PBEsol calculations in GPAW are used to find at which share of Te replaced by S the mean nearest-neighbour distance of CdTe (rock salt) equals 2.988 Å, within 0.010 Å. Calculations can be carried out only at the following settings: 0, 25, 50, 75 and 100 %.

Starting at 25 %, the result is 2.929 Å.

To find the direction, a second run is made at 0 %, because the first value is too low. The result is 2.992 Å.

Here the result falls within the tolerance, which concludes the search.

An interpolation between the runs places exactly 2.988 Å at about 1.6 %.